For WMo3N2 (C2/m), the biaxial strain in the (010) plane is sought at which its volume per atom comes to 12.34 Å³, within 0.03 Å³, by means of SevenNet-l3i5 calculations performed with SevenNet 0.13.0. Calculations are available only at -2, -1, 0, +1 and +2 %, so the answer can be given only in terms of these settings.

At +2 %, the initial run produces 12.49 Å³.

The value obtained so far is too high, and since stretching a crystal usually gives it more volume, the next run was placed at +1 %, which gave 12.34 Å³. With this value inside the tolerance, the search is complete, having taken two runs in total.